Among 12 crystals of the NiAs type, one with a lattice parameter a of 4.30 Å within 0.04 Å is sought. Candidates are calculated one after another using HISS in the unnamed plane-wave code.

The candidates and their previously known mean atomic mass are as follows.

```
candidate,mean atomic mass (u)
NbSe,85.94
TiSn,83.29
BeSe,43.99
TiS,39.96
HfS,105.28
NbN,53.46
AuSn,157.84
TiSi,37.98
TiGe,60.25
NbS,62.48
NbTe,110.25
TaN,97.48
```

For crystals of the NiAs type, previous results show a larger lattice parameter a in most cases where the mean atomic mass is higher. This relation directs the search. NbSe is taken first and gives 3.39 Å. The value lies below the target. The search therefore moves to AuSn, with a higher mean atomic mass of 157.84 u, and obtains 4.33 Å. This crystal is therefore the one sought, and the search ends.